## Solution: a crystal among crystals of space group I-4m2 with a set elastic constant C33

Problem: find a crystal among 15 crystals of space group I-4m2 with an elastic constant C33 of 394 GPa, within 20 GPa. Method: calculate the elastic constant C33 with SevenNet-l3i5+D3(BJ) in SevenNet 0.13.0, candidate by candidate.

From earlier calculations we know the formation energy of each candidate. These values are collected below.

| candidate | formation energy (eV/atom) |
|---|---|
| Hf2SiGeO8 | −2.959 |
| ZrHfGe2O8 | −2.611 |
| SiGeSn2O8 | −1.877 |
| HfSi2SnO8 | −2.710 |
| Zr2SiGeO8 | −2.854 |
| ZrHfSiGeO8 | −2.904 |
| Hf2SiSnO8 | −2.818 |
| Mg7Se2S5 | −1.420 |
| Zn5TeSe2S2 | −0.678 |
| NbInGe2O8 | −1.855 |
| NbInSiGeO8 | −2.143 |
| Ti2SiGeO8 | −2.542 |
| LuNbSi2O8 | −2.959 |
| Mg2CdHg2S5 | −0.810 |
| ScTaO4 | −3.200 |

Among crystals of space group I-4m2, a higher formation energy mostly goes with a lower elastic constant C33, according to earlier results. We use this to choose the next candidate.

We begin with HfSi2SnO8. Its elastic constant C33 comes out as 427 GPa. Too high. A higher formation energy should help, so the next candidate is Ti2SiGeO8, with a formation energy of −2.542 eV/atom. It gives 461 GPa. The result for Ti2SiGeO8 moved away from the target, against the rule of thumb, so the formation energy is not all that counts. The search continues. To bring the value down, we pick a crystal whose formation energy is higher: SiGeSn2O8, at −1.877 eV/atom. The result is 407 GPa. This is the crystal we were looking for, so the search ends here.